Which of 13 crystals of three elements has an elastic constant C33 of 659 GPa, within 20 GPa? To find out, we calculate the elastic constant C33 for one candidate after another with PET-OMAD-S in UPET 0.3.1. We start from the volume per atom of each candidate, which earlier calculations provide, as shown in the following table.

```
candidate	volume per atom (Å³)
BPS4 (I-4)	18.6
TaVN (P4/nmm)	11.3
Al2Cu5Rh (R-3m)	12.2
LaYS3 (P3m1)	24.3
AlGa4N5 (R3m)	11.2
Li4SnO4 (I4/m)	11.1
WPbS4 (I4_1/a)	24.5
Tl2TeS4 (I4/m)	27.5
LiAlS2 (I-42d)	19.5
B3SbAs2 (I-4m2)	15.0
In2CdTe4 (I-4)	34.4
TaV5N6 (P-62m)	8.7
W3Mo5N8 (P-3m1)	9.9
```

Among crystals of three elements, a larger volume per atom has mostly gone together with a lower elastic constant C33 in earlier results. We use this to choose the next candidate.

The search begins with WPbS4, at 48 GPa.

Below target. The next choice is TaV5N6, with a smaller volume per atom of 8.7 Å³. Its result is 651 GPa.

With this result the search is complete, as this crystal is the one we set out to find.